# Target ionisation energy in films that contain chlorine

The task is to find, among 10 films that contain chlorine, one with an ionisation energy of 5.6 eV, within 0.2 eV. Candidates are calculated one by one with r2SCAN in the unnamed plane-wave code. The band gap of every candidate has been calculated before. These values appear in the table.

| candidate | crystal structure | film | band gap (eV) |
|---|---|---|---|
| K2Na3Cl5(100) | I4/mmm | 4.2 Å | 5.34 |
| AgCl(001) | rock salt | 16.6 Å | 1.57 |
| ThCl4(110) | I4_1/amd | 14.9 Å | 4.08 |
| Cd2PCl(11-20) | R3m | 8.6 Å | 1.32 |
| BaSrBiCl(110) | P4/mmm | 9.9 Å | 0.75 |
| Li2ClF(11-20) | P3m1 | 14.2 Å | 6.19 |
| NaLi2Sc3N3Cl3(010) | Cm | 10.0 Å | 2.80 |
| Cd3Cl2F4(111) | – | 10 Å, Cl at the surface | 3.56 |
| CaClF(11-20) | P6_3/mmc | 3.9 Å | 6.16 |
| Li5NCl2(11-20) | R-3m | 3.6 Å | 1.46 |

For films that contain chlorine, band gap and ionisation energy mostly rise together in earlier results. A larger band gap thus points to a higher ionisation energy. This rule is limited to films that contain chlorine.

1. For the first candidate, K2Na3Cl5(100), the ionisation energy is 6.5 eV.
2. Since the result is too high, the next choice is ThCl4(110), with a smaller band gap of 4.08 eV. The calculation gives 8.5 eV.
3. With ThCl4(110), the value went the wrong way. The band gap alone does not decide the outcome. We go on. Since the result is too high, the next choice is Cd2PCl(11-20), with a smaller band gap of 1.32 eV. The calculation gives 5.5 eV.

Its result lies within the tolerance of the target value, 5.6 eV. This crystal is the one sought.